Objective: find the strain along [100] under uniaxial stress at which the band gap of Na2LaYO4 (C2/m) reaches 3.85 eV, within 0.01 eV. Method: PBE calculations in Quantum ESPRESSO. The accessible settings are limited to -3, -2, -1 and 0 %.

At -3 %, the first result is 3.94 eV. First run at an extreme setting: value too high. Remaining settings are all on one side. Next run: -1 %, result 3.85 eV. This satisfies the tolerance, so no further runs are needed. Total: two runs.